Finding the biaxial strain in the (001) plane that gives Mg6CdFeO8 (P4/mmm) a target volume per atom

Calculations with PBE in VASP are used to find out at which biaxial strain in the (001) plane the volume per atom of Mg6CdFeO8 (P4/mmm) equals 10.464 Å³, to within 0.010 Å³. Only the settings -0.5, 0, +0.5 and +1 % can be computed.

At 0 %, the first calculation gives 10.381 Å³. The next setting follows from the fact that stretching a crystal usually gives it more volume. Since the value so far is too low, the run is made at +0.5 %, and the result is 10.439 Å³. The direction was right, and the next run goes further along it, to +1 %. The result there is 10.501 Å³. At this point the search stops with no match. The results for +0.5 % and +1 % enclose the target of 10.464 Å³, but both lie outside the tolerance, and no setting exists between them. The closest result belongs to +0.5 %, which gives 10.439 Å³. A straight line through the two results meets the target at about +0.70 %.